**The biaxial strain in the (100) plane at which CdSn2PbS4 (C2/m) reaches a chosen minimum direct gap**

For CdSn2PbS4 (C2/m), the minimum direct gap is to be brought to 0.578 eV, within 0.010 eV, by choosing the biaxial strain in the (100) plane. Calculations with PBE in GPAW at different settings settle the question. Before these calculations, the structures were relaxed with PBEsol, which is not the method used for the values themselves. Here the available settings are -2.25, -1.5, -0.75 and 0 %, and results exist for no others.

A first calculation at 0 % yields 0.715 eV. We started at one end of the available settings, and the value there is too high. Only the settings on the opposite side can help, so the next run uses -0.75 % and yields 0.665 eV. A straight line through the last two runs reaches the target at about -2.06 %. The nearest available setting is -2.25 %, which gives 0.506 eV. The linear estimate from the last two runs is about -1.57 %, so the next run is at the nearest available setting, -1.5 %. It gives 0.584 eV. The result agrees with 0.578 eV to within the tolerance, and no further runs are needed.